Which biaxial strain in the (10-10) plane gives Si2GeC (P3m1) a density of 3.84 g/cm³? A result within 0.01 g/cm³ counts as a hit. Runs are made with PBE in GPAW. Settings in between cannot be run. The allowed settings are -2, -1, 0, +1 and +2 %.

We start at +2 %. The result is 3.68 g/cm³.

The last result was too low. The next step follows from the fact that stretching a crystal usually lowers its density. We therefore try 0 %. The run gives 3.76 g/cm³.

The last two runs give a linear estimate of about -2.0 %. The nearest available setting is -2 %. There we get 3.84 g/cm³.

The value lies within the tolerance. We stop after three runs.